The candidates are 15 crystals that contain lead. The goal is a mean nearest-neighbour distance of 2.223 Å, within 0.040 Å. Each candidate is calculated separately with PBEsol in VASP 6.6.1.

The following table lists the mean atomic mass of the candidates, which is already known.

\begin{tabular}{lrr}
\hline
candidate & structure & mean atomic mass (u) \\
\hline
GePb5C4 & R3m & 115.67 \\
V2GePb & Pmmm & 95.43 \\
CdPbSe2 & R-3m & 119.39 \\
LuPb2AsSe6 & P4/mmm & 113.81 \\
Hg2PbSeS2 & I-4m2 & 125.25 \\
AlGePbH & P3m1 & 76.95 \\
ZrSiPb2O6 & P4mm & 62.97 \\
KPbF3 & cubic perovskite & 60.66 \\
Hg2Pb3Te5 & C2/m & 166.08 \\
CaZrHfPbO6 & F-43m & 61.30 \\
SnPbC2 & P3m1 & 87.48 \\
Hg3Pb2Te4Se & Imm2 & 160.55 \\
CrPb2 & P6\_422 & 155.47 \\
Hf2TiPb3O9 & P3m1 & 78.03 \\
Si3SnPbC3 & Cm & 55.77 \\
\hline
\end{tabular}

Among crystals that contain lead, a higher mean atomic mass mostly goes with a larger mean nearest-neighbour distance. The search uses this to choose the next candidate. The search begins with V2GePb, which gives a mean nearest-neighbour distance of 2.663 Å. The value is too high. Si3SnPbC3 is calculated next, because its mean atomic mass of 55.77 u is lower. The result is 2.008 Å. A linear estimate from the last two results points to a mean atomic mass of about 68.79 u. The closest remaining candidate is ZrSiPb2O6, with 62.97 u. Its result is 2.024 Å. The value falls short of the target. A crystal with a higher mean atomic mass is chosen next: Hf2TiPb3O9, at 78.03 u. It gives 2.077 Å. The result lies below the target. The search moves to a higher mean atomic mass. The next candidate is SnPbC2, with 87.48 u. It yields 2.209 Å. The target of 2.223 Å is met by this crystal. The search stops after five runs.